We sought to identify which of 10 films that contain tellurium has an ionisation energy of 4.860 eV, to within 0.050 eV, by calculating the ionisation energy of one candidate at a time with LDA in GPAW 26.7.0. Structural relaxation had been performed separately, using HSE06, before the properties were calculated. For reference, the previously calculated band gap of each candidate is given in the table.

| candidate | crystal structure | film | band gap (eV) |
|---|---|---|---|
| Sc2TeS2(010) | Immm | 5.1 Å | 1.61 |
| In2GeTe(110) | I-42d | 4.5 Å | 1.24 |
| SrGeTeO6(11-20) | P312 | 5.1 Å | 2.13 |
| TeO2(100) | P2_12_12_1 | 10.7 Å | 2.73 |
| Sn2Te5(100) | C2/m | 11.7 Å | 0.76 |
| Pb3TeSe2(110) | P2/m | 7.6 Å | 0.70 |
| Ga2GeTe(110) | I-42d | 4.2 Å | 1.08 |
| ZnAlSbTe(11-20) | R3m | 8.7 Å | 1.33 |
| Ag2SnTe2Se(010) | Cmc2_1 | 6.7 Å | 0.78 |
| Zn2BeTeSe2(11-20) | P3m1 | 9.9 Å | 1.74 |

In previous work on films that contain tellurium, crystals with a larger band gap were found for the most part to have a higher ionisation energy. This observation informed the order in which candidates were examined. TeO2(100) was calculated first, with an ionisation energy of 6.925 eV. With the result above the target, the search moved to Pb3TeSe2(110), whose band gap is smaller at 0.70 eV, and obtained 4.871 eV. This crystal thus satisfies the target of 4.860 eV and concludes the search.